At what share of Ti replaced by In does Ti2O3 (R-3c) reach a lattice parameter a of 5.234 Å, to within 0.030 Å? To find out, we run MACE-MPA-0 calculations in MACE at several settings. The settings available for a run are 0, 25, 50, 75 and 100 %, and nothing in between.

At 75 %, the first calculation comes out at 5.474 Å. We are above the target, but one run does not give us a slope. At 100 %, the next run gives 5.560 Å. From the last two runs, a linear estimate lands at about 5 %. The closest setting we have is 0 %. There the value is 5.035 Å. The target lies between the results at 0 % and 75 %, so we try 50 %, which sits between them. It gives 5.406 Å. A linear estimate from the last two runs suggests 27 %. The nearest setting on offer is 25 %, and it gives 5.245 Å. That is close enough to 5.234 Å, and the search ends after five runs.

The table below lists every run described above, in the order they were carried out.

```json
[
  {"share replaced (%)": 75, "a (Å)": 5.474},
  {"share replaced (%)": 100, "a (Å)": 5.560},
  {"share replaced (%)": 0, "a (Å)": 5.035},
  {"share replaced (%)": 50, "a (Å)": 5.406},
  {"share replaced (%)": 25, "a (Å)": 5.245}
]
```